This section describes a search over 12 crystals that contain barium. The target is a mean nearest-neighbour distance of 2.65 Å, with a tolerance of 0.06 Å, and each mean nearest-neighbour distance is computed with PET-OMAD-S in UPET 0.3.1, one candidate at a time.

For every candidate we already know the mean atomic mass, as listed below.

```
candidate	structure	mean atomic mass (u)
Ba2SrTi3O9	Amm2	43
BaSiF6	R-3m	35
Ba3Ge2B6O16	P-1	33
Ba2ZrHfO6	R-3m	64
BaMgSi	P4/nmm	63
CsBaInP2	P-4m2	89
BaZn2As2	I4/mmm	84
Ba2TiNbS6	P-3m1	61
BaSrAlGa3	P3m1	77
BaPb3Te4	Pm-3m	159
BaN2	C2/c	55
BaSrHgBi2	P3m1	169
```

To choose among the candidates, we relied on a trend seen in earlier results for crystals that contain barium: a higher mean atomic mass mostly comes with a larger mean nearest-neighbour distance.

We start with BaPb3Te4, which gives 3.30 Å.

To bring the value down, we take CsBaInP2, which has a lower mean atomic mass (89 u). This gives 3.06 Å.

Since the value is too high, the next choice is Ba2TiNbS6, with a lower mean atomic mass of 61 u. Its result is 2.62 Å.

This is within the tolerance of the target value, so this crystal is the one we wanted and no further candidates need to be checked.